# The mean nearest-neighbour distance across crystals of space group Pm: locating a target value

Objective: one of 11 crystals of space group Pm with a mean nearest-neighbour distance of 1.95 Å, to within 0.02 Å. Method: SevenNet-0 in SevenNet, one candidate per run.

Prior values of mean atomic mass for every candidate are given in the table below.

| candidate | mean atomic mass (u) |
|---|---|
| Hf2TiTaSi4 | 87.27 |
| Fe3NiB4 | 33.68 |
| Mg2ZnCdSn4O12 | 44.66 |
| Hf2TiNbSi4 | 76.26 |
| Ti3Co2NiSi2Ge | 49.88 |
| Al2In2As3N | 65.30 |
| NiPt3Si2Ge2 | 105.67 |
| YAl4Ga4InN10 | 36.53 |
| In2CuAgPd4 | 103.34 |
| Hf2TiVSi4 | 71.02 |
| Ga2In2SbAs3 | 89.45 |

Earlier results for crystals of space group Pm show that a higher mean atomic mass mostly accompanies a larger mean nearest-neighbour distance. This trend guides the choice of candidates.

1. Initial candidate: NiPt3Si2Ge2, with 2.42 Å.
2. This is above the target, so the next candidate has a lower mean atomic mass: Al2In2As3N, with a mean atomic mass of 65.30 u. It gives 2.26 Å.
3. Since the result is too high, the next candidate has a lower mean atomic mass. Fe3NiB4, with 33.68 u, gives 1.94 Å.

This crystal is therefore identified as the one sought, and no further candidates are examined.